This search seeks the thickness of a film with (100) faces for which the density of states near the Fermi level of MoP2 (C2/m) equals 0.30 states/eV per atom within 0.02 states/eV per atom. All runs are r2SCAN calculations in GPAW 26.7.0. The crystal structures had been relaxed beforehand with a different method, PBEsol. Only the settings 3.7, 7.4, 11.1 and 14.7 Å are available for calculation.

The search starts at 11.1 Å, which gives 0.33 states/eV per atom. The value is too high. The direction is not yet known, so a further run is made at 14.7 Å. It yields 0.29 states/eV per atom. This is within the tolerance. The search is complete.